For SiGe (P-6m2), we look for the thickness of a hydrogen-capped film with (11-20) faces that brings the ionisation energy to 4.9 eV, within 0.1 eV. Each run uses r2SCAN in the unnamed code. We can only run calculations at 5.9, 7.8, 9.8 and 11.7 Å, so those are the settings we have to work with.

We start at 5.9 Å and get 5.2 eV. Starting at an end of the range, we get a value that is too high. That leaves one direction to search in. 9.8 Å comes next and gives 4.7 eV.

We now have the target between 5.9 Å and 9.8 Å, so the next run is at 7.8 Å. It gives 4.9 eV. This one lands close enough to 4.9 eV, inside the tolerance, and the search ends.